## A search over biaxial strain in the (0001) plane for a target strain normal to the plane in W2SeS3 (P3m1)

The question is at which biaxial strain in the (0001) plane the strain normal to the plane of W2SeS3 (P3m1) reaches -0.4 %, within 0.1 %. We answer it with PBE+D3(BJ) calculations in VASP 6.6.1. For this question, only the settings -2.4, -1.2, +1.2 and +2.4 % are open to us in the runs.

We start at +2.4 % and obtain -0.8 %. Known from physics: a crystal that is stretched in a plane usually gets thinner across it. With the current value too low, the search moves to -1.2 % and obtains 0.4 %. A straight line through the last two runs reaches the target at about +1.2 %. The nearest available setting is +1.2 %, which gives -0.4 %. The result is within the tolerance, which completes the search. In total we made three runs.